Crystals of three elements: selection by formation energy

Calculations with PBE+D3(BJ) in GPAW, made for one candidate at a time, are used to identify which of 12 crystals of three elements has a formation energy of −1.701 eV/atom, within 0.090 eV/atom.

Listed below is the mean atomic mass of each candidate, known before the search.

| candidate | mean atomic mass (u) |
|---|---|
| HgSiN2 (P-6m2) | 64.2 |
| VBiSe4 (P3m1) | 96.0 |
| Ta3NbS8 (Pmm2) | 74.4 |
| Zr4SeS7 (P3m1) | 55.7 |
| MgHgSe2 (P6_3mc) | 95.7 |
| VOF3 (P2_1/c) | 24.8 |
| YScCl6 (R3) | 43.3 |
| Sn5Se8S2 (P-3m1) | 86.0 |
| Ti2Te3Se (P-3m1) | 92.9 |
| V2TeSe3 (P3m1) | 77.7 |
| VSbCl (P3m1) | 69.4 |
| TaPtTe4 (P2/m) | 147.7 |

Previous results show a trend within crystals of three elements: a higher mean atomic mass mostly goes with a higher formation energy. The search uses this to choose. The first candidate is Ta3NbS8, with a calculated formation energy of −1.193 eV/atom. Since the result exceeds the target, the next candidate is Zr4SeS7, with a lower mean atomic mass of 55.7 u. Its result is −1.648 eV/atom. That crystal meets the target of −1.701 eV/atom, and the search stops here.